A change in volume per atom of 0.922 %, within 0.100 %, is sought among 12 point defects in crystals that contain nitrogen. The change in volume per atom of each candidate is obtained separately from a PET-MAD-S 1.6 calculation in UPET. Values of the distance to the site's neighbours from earlier calculations are available for all candidates and are shown below.

```
candidate,crystal structure,defect,mean distance to neighbours (Å)
TaMoN,P4/nmm,"Nb-doped, cell of 24 atoms",2.24
WMoN2,P6_3/mmc,12.5% Sn,2.40
HfTi3CN3,P4/mmm,"F-doped, cell of 32 atoms",2.39
ZrHf2TiN4,Cmmm,25% O,2.31
TaWN2,Pmm2,6.25% O,2.24
Nb4N3,I4/mmm,16.7% O,2.27
HfWN2,P-6,11.1% Mo,2.01
Sc3GaN4,Pmmm,12.5% O,2.27
W3MoN4,P-6m2,"F-doped, cell of 24 atoms",2.41
Hf3CN2,P-3m1,"8.33% Zr, +0.8% biaxial strain in the (0001) plane",2.30
Zr2HfTi2N5,R-3m,6.67% C,2.14
Sc5Al2N7,R-3m,14.3% O,2.26
```

Earlier results for point defects in crystals that contain nitrogen show that those with a larger distance to the site's neighbours mostly have a larger change in volume per atom, and this guides the choice of candidates. The crystal F-doped HfTi3CN3 comes first, and its change in volume per atom turns out to be 1.526 %. To bring the result down, a crystal with a smaller distance to the site's neighbours is needed, and Hf3CN2 with 8.33% Zr, with a distance to the site's neighbours of 2.30 Å, gives 0.145 %. By a linear estimate from the last two results, the target corresponds to a distance to the site's neighbours near 2.35 Å. The closest remaining candidate is ZrHf2TiN4 with 25% O (2.31 Å), which yields 0.345 %. After three runs, the closest result remains that of ZrHf2TiN4 with 25% O, at 0.345 %. The search rule and the values obtained so far indicate that the wanted crystal has a distance to the site's neighbours between 2.31 Å and 2.39 Å, and as no untried candidate lies in that range, the search ends without a match.